Searching films that contain tungsten for a given surface energy

This section searches 9 films that contain tungsten for a surface energy of 2.673 J/m², with a tolerance of 0.080 J/m². We compute the surface energy of one candidate after another with r2SCAN in VASP.

The table below lists the mean nearest-neighbour distance for every candidate, taken from earlier calculations.

| candidate | crystal structure | film | mean nearest-neighbour distance (Å) |
|---|---|---|---|
| IrW(001) | Pmma | 9.6 Å | 2.70 |
| WN(11-20) | WC type | 10.0 Å | 2.15 |
| TaW(110) | Cmme | 5.2 Å | 2.58 |
| VWSi4(010) | Cmmm | 15.6 Å | 2.52 |
| W2MoSi6(100) | Fmmm | 4.5 Å | 2.53 |
| TaW6(10-10) | R-3 | 6.8 Å | 2.65 |
| Ti2NbWO8(001) | Immm | 6.8 Å | 1.91 |
| RuWO4(100) | Cmmm | 6.8 Å | 1.90 |
| WAs(110) | I4_1md | 5.9 Å | 2.52 |

Within films that contain tungsten, a crystal with a larger mean nearest-neighbour distance mostly also has a higher surface energy, according to earlier results. The choice of the next candidate rests on this. A first calculation, for WAs(110), returns 1.337 J/m². Too low a value calls for a larger mean nearest-neighbour distance. With 2.70 Å, IrW(001) fits, and its calculation yields 2.692 J/m². Here the result agrees with the target of 2.673 J/m², which identifies this crystal as the one sought.